At what thickness of a film with (11-20) faces does the mean nearest-neighbour distance of ZrHf2CN (R3m) reach 2.1373 Å, to within 0.0020 Å? We answer this with calculations using PBEsol in Quantum ESPRESSO 7.5. The settings at which a run can be made are 4.9, 6.5, 8.1 and 9.7 Å, and none besides.

At 6.5 Å the calculation gives 2.1162 Å. This is too low, and a single run cannot tell us which way to go, so a second run is made at 9.7 Å. It gives 2.1493 Å. The target lies between the results at 6.5 Å and 9.7 Å, so the next run is at 8.1 Å, between the two. It gives 2.1376 Å. This lies within the tolerance, so we are finished after three runs.